This memo records a search among 12 crystals that contain carbon for an elastic constant C33 of 296.6 GPa within 20.0 GPa, calculating one candidate at a time with PET-OMAD-S in UPET 0.3.1. Volume per atom for each candidate, from earlier calculations:

```
candidate	volume per atom (Å³)
Ba2Ag2CS (P-6m2)	23.05
Ta3Nb2C5 (R3m)	12.78
TiMoC (P3m1)	12.27
SiGePbC (P3m1)	19.70
ZrHf2CN2 (P3m1)	11.83
TiMoCN (P3m1)	10.00
LuNi2B2C (I4/mmm)	10.27
Si2Ge2PbC (P3m1)	18.18
HfWSiC (R3m)	13.98
Zr4Sb4C (I4/mmm)	29.87
Cd3Pb3B2C2 (P-6m2)	19.11
Rh2W2C (R-3m)	12.82
```

Among crystals that contain carbon, volume per atom and elastic constant C33 mostly move in opposite directions in earlier results: a larger volume per atom goes with a lower elastic constant C33. The search uses this.

Candidate 1: Rh2W2C. Result: 528.0 GPa. The last value is too high. Moving to a larger volume per atom, the next candidate is SiGePbC, with 19.70 Å³. It gives 165.4 GPa. A straight line through the last two results places the target at a volume per atom of about 17.21 Å³. Of the remaining candidates, Si2Ge2PbC is nearest, at 18.18 Å³, and gives 103.5 GPa. The rule of thumb fails for Si2Ge2PbC, whose result moved away from the target. The volume per atom is not the sole influence. Further candidates follow. To raise the value, a crystal with a smaller volume per atom is taken: HfWSiC, at 13.98 Å³. Its result is 286.2 GPa. The target of 296.6 GPa is met by this crystal, and the search stops here.